The goal is a lattice parameter a of 3.6707 Å, within 0.0060 Å, for Ga3InSe3S (P3m1), and the setting we vary is the pressure. All runs use MACE-MPA-0+D3(BJ) in MACE 0.3.16. Runs are only possible at the following settings: 0, 1.5, 3, 4.5 and 6 GPa.

The search begins at 0 GPa, where the value is 3.8000 Å. Our current value is too high. Physics points the way here: pressure usually shortens the lattice parameters. Following that, we moved to 1.5 GPa and obtained 3.7616 Å. A linear estimate based on the last two runs suggests about 5.1 GPa, so the next run is at 4.5 GPa, which comes out at 3.6989 Å. A straight line through the last two runs reaches the target at about 5.8 GPa. The nearest available setting is 6 GPa, and it gives 3.6718 Å. This meets the tolerance, and the search is finished.